# Finding the right pressure for the volume per atom of TiWN2 (R-3m)

For TiWN2 (R-3m), we want a volume per atom of 9.616 Å³ (within 0.006 Å³) and ask which pressure gives it. Calculations with PBEsol in SIESTA were used to find out. Only the settings 0, 1.5, 3 and 4.5 GPa were possible for the runs.

At 0 GPa, the result is 9.704 Å³. So far the value is too high. We know that pressure lowers the volume per atom, so the next step was 3 GPa, which gave 9.620 Å³. We stopped here, since this result is within the tolerance. In total the search took two runs.